To find a crystal with an ionisation energy of 4.89 eV, within 0.07 eV, among 12 single layers that contain iodine, the candidates are calculated successively with PBE+D3(BJ) in GPAW 26.7.0. Previous calculations supply the following values of the band gap for the candidates.

| candidate | band gap (eV) |
|---|---|
| MgHgI4 | 2.02 |
| Cd2AsI | 0.29 |
| NaGeI3 | 2.81 |
| AsI3 | 2.23 |
| YBiI6 | 3.08 |
| SrPbI2Br2 | 2.82 |
| MgZnI4 | 2.09 |
| CaPb3I8 | 2.78 |
| CaMg2I6 | 3.65 |
| AuI | 1.74 |
| AlCuI4 | 0.54 |
| MgCdI4 | 2.31 |

The choice is guided by a trend in earlier results for single layers that contain iodine: those with a larger band gap mostly show a higher ionisation energy. For CaMg2I6, the first candidate, the calculation yields 6.41 eV. Since the value exceeds the target, the next candidate should have a smaller band gap. The choice falls on AuI (1.74 eV), which gives 4.87 eV. This identifies the crystal sought, and the search concludes after two runs.